## Target electron affinity in films that contain aluminium

Using HSE06 in VASP, the electron affinity is calculated for candidates from 12 films that contain aluminium in turn until one lies within 0.05 eV of 3.19 eV.

Earlier calculations provide the band gap of all candidates. They are collected in the table below.

| candidate | crystal structure | film | band gap (eV) |
|---|---|---|---|
| ZnAlAsSe(11-20) | R3m | 6.0 Å | 1.8 |
| SrAlGaS4(100) | P4/nbm | 11.0 Å | 4.0 |
| Al2CuAgTe4(100) | I-42m | 15.2 Å | 1.3 |
| AlInP2(110) | I-42d | 4.0 Å | 2.8 |
| Li3AlGa2O6(010) | Cm | 13.8 Å | 3.3 |
| AlGa2As2P(010) | Imm2 | 5.9 Å | 1.1 |
| ZnAlSbTe(11-20) | R3m | 4.3 Å | 2.5 |
| AlCu2BS4(100) | I-4 | 10.1 Å | 1.8 |
| Al2BAs3(010) | Imm2 | 11.4 Å | 1.3 |
| AlCuO2(10-10) | P6_3/mmc | 12.3 Å | 2.9 |
| AlWO4(110) | C2/m | 4.8 Å | 2.2 |
| Al3Ga3Sb2As3P(010) | Cm | 12.3 Å | 1.4 |

The candidates are films that contain aluminium. For such films that contain aluminium, earlier results link a larger band gap with a smaller electron affinity in most cases. The choice relies on this link.

The first candidate is AlWO4(110), with an electron affinity of 3.52 eV. Since the value is above the target, a crystal with a larger band gap is chosen next. This is ZnAlSbTe(11-20) (2.5 eV), which gives 3.20 eV. The result matches the target of 3.19 eV within the tolerance, so this crystal is the one sought.